The runs below search for the shear strain between [001] and [110] that gives SnS2 (Fd-3m) a minimum direct gap of 1.578 eV, allowing 0.007 eV either way. They were done with r2SCAN in VASP. The settings covered by the runs are 0, +1.2, +2.4 and +3.6 %. No other settings can be checked with this data.

The search starts at +2.4 %, where the result is 1.527 eV. The result lies below the target. To learn which way to go, a second run is made at 0 %, giving 1.614 eV. Drawing a straight line through the last two results puts the target near +1.0 %. The closest setting that can be used is +1.2 %, and it gives 1.575 eV. This meets the target of 1.578 eV within the tolerance. The search took three runs in total.